This section searches 11 crystals of space group P4/mmm for one whose formation energy is −2.11 eV/atom, within 0.10 eV/atom. Each candidate is calculated in turn with PBE in the unnamed code.

The table below collects the mean nearest-neighbour distance of the candidates, as found in earlier calculations.

```
candidate  mean nearest-neighbour distance (Å)
SrZnSn2O6                               2.1901
Ca2ScTaO6                               2.1182
CoMoSi2                                 2.5368
Ca2ZrTiO6                               2.1398
SrCaSn2O6                               2.2056
Cs2PdBr4                                2.8446
Ba2TiSnO6                               2.1849
VMoN2                                   2.1184
Sr2LaNbO6                               2.2685
ScGa5Co                                 2.5758
Li4Cd2CS2                               2.3291
```

The search is guided by earlier results for crystals of space group P4/mmm, in which those with a larger mean nearest-neighbour distance mostly also have a higher formation energy.

1. Ca2ZrTiO6 is calculated first. Its formation energy is −3.08 eV/atom.
2. The result is too low. Turning to a larger mean nearest-neighbour distance, the next candidate is Li4Cd2CS2 (2.3291 Å), which gives −0.28 eV/atom.
3. According to a straight line through the last two results, a mean nearest-neighbour distance of about 2.2054 Å should meet the target. The closest of the remaining crystals is SrCaSn2O6, with 2.2056 Å, which gives −2.10 eV/atom.

This matches the target of −2.11 eV/atom, so the search stops with this crystal.